Calculations with BLYP in Quantum ESPRESSO 7.5 were used to determine at which pressure the band gap of KLiH2S2 (P-4m2) comes to 2.28 eV, within 0.09 eV. Before these calculations, all structures were relaxed with PBEsol. Runs are available at 0, 4, 8, 12 and 16 GPa and at no other settings, which means the setting in question can only be one of these.

Starting at 0 GPa, the calculation gives 3.19 eV.

The first run sat at one end of the available settings, and its value came out too high. That left settings on one side only, so the search moved to 8 GPa, which gave 2.32 eV.

This satisfies the tolerance, and the search is complete.